Calculations with PBEsol, run in ABINIT 10.8.3, are used here to find the pressure that brings the maximum atomic spin moment of MnTe (NiAs type) to 3.382 μB within 0.030 μB. Not every setting is open to calculation. Runs can be carried out at 0, 2, 4 and 6 GPa only.

A first calculation is made at 0 GPa. It returns 3.566 μB. With the first run at a limit of the range and its value too high, the remaining candidates all lie on one side. Trying 2 GPa next gives 3.382 μB. With that, the target of 3.382 μB is met within the tolerance after two runs.